The target is a volume per atom of 6.883 Å³ for AlHO2 (Pmn2_1), within 0.020 Å³. The corresponding pressure is located by a sequence of SCAN calculations in VASP. The set of settings at which runs are possible is limited to 0, 2.5, 5 and 10 GPa.

At 10 GPa, the first calculation yields 6.651 Å³.

The current value is too low. It is known that pressure lowers the volume per atom. The search therefore moves to 5 GPa, which yields 6.796 Å³.

Linear estimation from the last two results places the target near 2.0 GPa. The closest setting available is 2.5 GPa, where the value is 6.877 Å³.

With this result inside the tolerance, the search ends.